We search 14 crystals of space group P-3m1 for a density of 8.166 g/cm³, allowing a deviation of 0.200 g/cm³. The calculations, one candidate at a time, use r2SCAN+D3(BJ)-ATM in the unnamed plane-wave code. To guide the choice, the table below lists the mean atomic mass of each candidate, which is already known.

| candidate | mean atomic mass (u) |
|---|---|
| K2PdC2 | 41.73 |
| Li3LaBi2 | 96.28 |
| Li13Sn5 | 37.99 |
| Nb4CN3 | 53.21 |
| LaYO3 | 55.16 |
| LiHgB2C2 | 42.20 |
| V2Pd3S8 | 52.12 |
| Hf3Mo3C2N4 | 75.28 |
| ZnH2O2 | 19.88 |
| La2YAl3O9 | 39.44 |
| ZrTiS4 | 44.56 |
| Bi3Te2S | 152.37 |
| AlGaCu2O4 | 35.97 |
| Ga2SeS2 | 56.51 |

Since earlier results for crystals of space group P-3m1 show that those with a higher mean atomic mass mostly have a higher density, we let the mean atomic mass guide our choice. Our first choice is Hf3Mo3C2N4. Its density is 11.028 g/cm³. The result lies above the target. Following the rule of thumb, we pick a crystal whose mean atomic mass is lower, namely AlGaCu2O4 (35.97 u), and obtain 5.791 g/cm³. From the last two results, a linear estimate gives a mean atomic mass of roughly 53.80 u. Among the candidates left, Nb4CN3 is nearest with 53.21 u. The result is 8.045 g/cm³. At 8.045 g/cm³, the result for Nb4CN3 meets the target of 8.166 g/cm³, and the search is complete after three runs.